### Selecting from crystals that contain germanium by minimum direct gap

The question is which of 9 crystals that contain germanium reaches a minimum direct gap of 4.780 eV, with a tolerance of 0.200 eV. Candidates are calculated individually with SCAN in VASP 6.6.1. All structures had previously been relaxed with r2SCAN.

The following table gives the known mean atomic mass of each candidate.

\begin{tabular}{lr}
\hline
candidate & mean atomic mass (u) \\
\hline
Ge2SiN4 (P2\_1/m) & 33 \\
Zn2Ge2AsP3 (C2) & 55 \\
GeO2 (I-42d) & 35 \\
Si4GeSn (P3m1) & 51 \\
Si3Ge3N8 (Pm) & 30 \\
Si4Ge (I-4m2) & 37 \\
ZrSi2GeO8 (P3m1) & 29 \\
Si3Ge3SnC (Cm) & 54 \\
Ga8GeSnO16 (P-1) & 39 \\
\hline
\end{tabular}

The candidates are crystals that contain germanium. For such crystals that contain germanium, earlier results link a higher mean atomic mass with a smaller minimum direct gap in most cases. The choice relies on this link.

The first candidate is Si3Ge3SnC, with a minimum direct gap of 0.393 eV. Below target. Next is ZrSi2GeO8, chosen for its lower mean atomic mass (29 u), with the result 4.743 eV. This crystal meets the target, which ends the search.